**Searching crystals that contain oxygen for a target minimum direct gap**

For 13 crystals that contain oxygen, the question is which one has a minimum direct gap of 0.40 eV, give or take 0.10 eV. The minimum direct gap of each candidate is calculated in turn with PBEsol in VASP 6.6.1. For each candidate, the formation energy is already known from earlier calculations:

```
candidate          structure  formation energy (eV/atom)
Cu7AuO4                 P2/m                       −0.35
Cs6CuAuO2              P-6m2                       −0.60
HfSiSnO6                  P2                       −2.50
HfTi2Pb3O9              Cmm2                       −2.50
Y2O3                    C2/m                       −3.67
Ca2TiSnO6               Amm2                       −2.71
Hf3GeO8                   P3                       −2.90
Y2Zr2O7                Fd-3m                       −3.59
ZrHf2SnO8                 P1                       −3.15
TiHgB2O6                 R-3                       −2.24
SrSnO3      cubic perovskite                       −2.31
K3SbO4                 I-43m                       −1.56
TaNbAs2O8                 Pm                       −2.02
```

Within crystals that contain oxygen, earlier results point to a smaller minimum direct gap for those with a higher formation energy, in most cases. This serves as a guide in the search. For Y2O3, the first candidate, the result is 4.18 eV. Too high. The search turns to Cu7AuO4, whose formation energy of −0.35 eV/atom is higher, and finds 0.40 eV. With this result, the search has found its crystal.